Calculations with PBEsol, performed in VASP, are used to determine the biaxial strain in the (0001) plane at which NaTlO2 (R-3m) attains an isotopically pure lattice thermal conductivity at 300 K of 6.4 W/(m K), within 0.1 W/(m K). Calculations can be carried out only at the following settings: -3, -2, -1 and 0 %.

At 0 %, the first run yields 5.4 W/(m K). The value from the first run was too low, and that run already used an extreme setting. So the search can only go one way. -1 % comes next and gives 5.9 W/(m K). A straight line through the last two runs reaches the target at about -2.0 %. The nearest available setting, -2 %, gives 6.4 W/(m K). This satisfies the tolerance. In total the search comprised three runs.